### Searching crystals of space group P-6m2 for a wanted mean nearest-neighbour distance

Goal: among 9 crystals of space group P-6m2, one with a mean nearest-neighbour distance of 2.863 Å, within 0.020 Å. I run PBE+rVV10L in VASP on the candidates one after the other. Known beforehand for all candidates: the mean atomic mass, as follows.

| candidate | mean atomic mass (u) |
|---|---|
| WMoTe2Se2 | 115.5 |
| WMoSe4 | 99.3 |
| ReWS4 | 83.0 |
| TaNbP2 | 84.0 |
| MoSeS | 69.0 |
| MoSnTe2Se2 | 104.6 |
| Ba2Ag2BiAs | 129.1 |
| WMoS4 | 68.0 |
| BaSrZr2Te6 | 117.3 |

Among crystals of space group P-6m2, a higher mean atomic mass has mostly gone with a larger mean nearest-neighbour distance in earlier results, so I let that guide the choice.

First run: ReWS4, with a mean nearest-neighbour distance of 2.411 Å. Too low. I moved to BaSrZr2Te6, whose mean atomic mass is higher (117.3 u), and got 3.090 Å. The linear estimate from the last two results is a mean atomic mass of about 105.8 u. The closest remaining candidate is MoSnTe2Se2, at 104.6 u, which gives 2.915 Å. Linear estimate: mean atomic mass about 100.8 u. Nearest remaining: WMoSe4, 99.3 u. Result: 2.541 Å. I am closing this search without a match. Going by the results so far and the rule I used to pick candidates, the crystal I want should have a mean atomic mass between 99.3 u and 104.6 u, but none of the untried candidates falls in that range. The closest I got, after four runs, was 2.915 Å, for MoSnTe2Se2.